For SiGeSn2O8 (Immm), I'm looking for the biaxial strain in the (001) plane that gives a minimum direct gap of 3.75 eV ± 0.03 eV, using HSE06@PBE in GPAW. These runs start from structures that PBEsol had already relaxed. The runs are limited to the following settings: -2.25, -1.5, -0.75 and 0 %.

At -0.75 % the result is 3.51 eV. The value is below the target, but one run says nothing about the slope. A second run at -1.5 % gives 3.73 eV. This one is inside the tolerance, and the search ends with two runs.